Which biaxial strain in the (001) plane gives LaSe (rock salt) the mean nearest-neighbour distance we want?

Calculations with PBEsol, run in CP2K 2026.2, are used here to find the biaxial strain in the (001) plane that brings the mean nearest-neighbour distance of LaSe (rock salt) to 3.0183 Å within 0.0005 Å. The search is confined to 0, +0.5, +1 and +1.5 %, as these are the only settings at which runs can be made.

The search opens at +1 %, with a result of 3.0215 Å. This lies above the target. A second run at +1.5 % is needed to find the direction, and it gives 3.0185 Å. Close enough: the search is complete.